We set out to find which of 11 crystals that contain oxygen has a density of 2.4 g/cm³, within 0.2 g/cm³, calculating the density with PBEsol in VASP for one candidate at a time. Below, each candidate appears with its mean atomic mass, which was available from the outset.

| candidate | structure | mean atomic mass (u) |
|---|---|---|
| Na2ZnPbO4 | C222_1 | 47.82 |
| NaLiB2O4 | Pc | 14.44 |
| MoSO | P4/nmm | 48.00 |
| Hf2SnO6 | Immm | 63.52 |
| KHf2BiO6 | Pmm2 | 70.11 |
| Si2GePbO8 | C2 | 38.67 |
| ZrWH2O6 | R-3 | 37.31 |
| Si2SnPbO8 | Imm2 | 42.51 |
| LaTaGe2O6 | P4/mmm | 56.11 |
| Nb2MoO6 | P4_2/mnm | 41.97 |
| ZrNb3O8 | C222 | 41.49 |

Among crystals that contain oxygen, a higher mean atomic mass has generally gone together with a higher density in earlier results, so the search was steered accordingly.

We began with Si2SnPbO8 and obtained a density of 6.7 g/cm³. Since the value lay above the target, the next candidate was NaLiB2O4, which has a lower mean atomic mass of 14.44 u, and its calculation returned 2.3 g/cm³. The search therefore stopped with this crystal as the one being looked for.